## Picking one of the crystals of space group I-42m by its band gap

The task is to find, among 13 crystals of space group I-42m, a crystal whose band gap is 2.123 eV to within 0.090 eV. Each candidate is calculated in turn with r2SCAN+D4, using the unnamed plane-wave code.

To guide the choice, the table below lists the mean atomic mass of each candidate, which is already known.

```
candidate,mean atomic mass (u)
ZnCd3Se4,90
Mg2GaAgS4,44
Zn2AlCuTe4,91
Mg2InAgS4,50
LiMg2InS4,37
Be2InCuS4,41
Zn3CdSe4,78
Zn2AlAgS4,49
In4CN2O,64
Zn2AlAgO4,41
KMg2InS4,41
Zn2GaAgS4,55
KAg2AsO4,49
```

Since earlier results for crystals of space group I-42m show that those with a higher mean atomic mass mostly have a smaller band gap, we let the mean atomic mass guide our choice.

The first candidate is Zn2AlAgS4, and the calculation gives 2.471 eV. Since we are above the target, the next candidate should have a higher mean atomic mass. We choose Zn2GaAgS4, whose mean atomic mass is 55 u, and get 2.086 eV. This crystal is therefore the one we were looking for, and the search ends here.